We want to find the pressure at which Si3Ge3N8 (Cc) has a lattice parameter a of 7.8165 Å, give or take 0.0100 Å. To get there we run MACE-MPA-0 calculations in MACE 0.3.16. The list of possible settings is short: 0, 5, 10 and 20 GPa. Nothing outside that list can be run.

The first run is at 5 GPa, and it gives 7.9813 Å. Here the physics tells us where to go: pressure usually shortens the lattice parameters. Our value is too high, so we step to 10 GPa and get 7.9198 Å. Putting a straight line through the last two results puts the target at roughly 18.4 GPa. The closest setting is 20 GPa, and there we get 7.8136 Å. That is within the tolerance, and the search stops after three runs.